The aim is to find, among 14 crystals of space group R3m, a crystal with a minimum direct gap of 1.6 eV, allowing 0.1 eV. Calculations with PBE+D3(BJ) in CP2K 2026.2 are done for one candidate after another. Each candidate's mean nearest-neighbour distance is known from earlier calculations. These values are shown below.

```
candidate    mean nearest-neighbour distance (Å)
GaAlAs2                                     2.46
AgBiTeSe                                    2.81
AlGaO3                                      1.87
AlGa3P4                                     2.36
GeSnCO                                      2.10
AlInAsP                                     2.47
InSe                                        2.67
GaTe                                        2.56
Al2SbP                                      2.44
GeSnP2                                      2.41
AlBP2                                       2.07
Zn3Cd3HgSe7                                 2.53
ZnHgS2                                      2.39
LuAgPF                                      2.45
```

The choice of candidates is guided by earlier results for crystals of space group R3m, in which a larger mean nearest-neighbour distance usually came with a smaller minimum direct gap.

1. Starting with GaTe, we obtain a minimum direct gap of 0.5 eV.
2. As the value is too low, the next candidate should have a smaller mean nearest-neighbour distance. For GeSnCO, with 2.10 Å, the calculation gives 1.6 eV.

With 1.6 eV, GeSnCO meets the target of 1.6 eV, and the search ends after two runs.